We seek the pressure for which the calculated band gap of BN (P6_3/mmc) equals 2.5 eV within 0.1 eV. All runs use LDA in SIESTA. For this question, the available settings are 0, 1.5, 3 and 6 GPa only.

We begin at 0 GPa, which yields 3.1 eV. An extreme setting was used first, and the value it produced is above the target. Because no setting lies further out, the search proceeds inward to 3 GPa, which gives 2.8 eV. A straight line through the last two points puts the target near 6.0 GPa. We run at 6 GPa, the nearest available setting, and obtain 2.5 eV. This agrees with the target of 2.5 eV to within the tolerance, which ends the search after three runs.

All runs described above are collected in the following table in the order of execution.

| pressure (GPa) | band gap (eV) |
|---|---|
| 0 | 3.1 |
| 3 | 2.8 |
| 6 | 2.5 |